We run the unnamed code with r2SCAN+D3(BJ)-ATM on SrCl2 (fluorite) and change the biaxial strain in the (001) plane until the minimum optical phonon frequency lands on 138.38 cm⁻¹, within 1.00 cm⁻¹. The runs are limited to -2, -1, 0, +1 and +2 %, and nothing in between.

At 0 %, our first calculation gives 144.51 cm⁻¹. We need a lower value but can't tell the direction from one run, so we check +2 %. It gives 132.66 cm⁻¹. We take a linear estimate through the last two runs: about +1.0 %. The nearest available setting, +1 %, gives 138.57 cm⁻¹. That falls inside the tolerance around the target, and we are done after three runs.